A search over the thickness of a film with (110) faces for a given surface energy of AlN (rock salt)

We wanted to find the thickness of a film with (110) faces at which the surface energy of AlN (rock salt) came to 3.830 J/m², within 0.020 J/m², and answered this with r2SCAN calculations in GPAW. Runs could be carried out only at 4.3, 10, 15.7 and 21.5 Å, so the search was restricted to these settings.

The search started with a run at 10 Å, which gave 3.494 J/m².

As the first value was too low and its trend unknown, a second run was made at 21.5 Å, which gave 3.476 J/m².

That step moved away from the target, so we turned to 4.3 Å, on the other side, and obtained 3.821 J/m².

The result was close enough to 3.830 J/m², within the tolerance, and the search stopped here.